# A worked search: matching a target transverse speed of sound among crystals of space group R3m

We want to find, among 15 crystals of space group R3m, a crystal with a transverse speed of sound of 4.46 km/s, allowing 0.10 km/s either way. The transverse speed of sound is calculated for one candidate after another with PET-MAD-S 1.6 in UPET. Here is the mean atomic mass of each candidate, known before the search begins.

```
candidate    mean atomic mass (u)
NaLaTeSe                     92.1
Si6GeSn                      45.0
TiWCN                        64.4
Ga4InAsP4                    59.3
HfZnP2                       76.5
TiWSiC                       68.0
Y2ScAlN4                     38.2
Si3Ge4Pb2C                   80.1
TaSi4Ge4C                    59.6
HgSnBi2                     184.3
InBP2                        46.9
Ti2Si3C5                     24.0
Al3Ga4InSb8                  90.5
Mo4Ge3Sn                     90.0
CdPbP2                       95.4
```

Earlier results tell us something helpful about crystals of space group R3m: those with a higher mean atomic mass mostly have a lower transverse speed of sound. We let this guide the search.

Starting with NaLaTeSe, we get a transverse speed of sound of 2.03 km/s.

The result is below the target. Following the rule of thumb, we move to a lower mean atomic mass and choose Y2ScAlN4 (38.2 u), which gives 4.50 km/s.

This crystal matches the target closely enough, and the search is complete.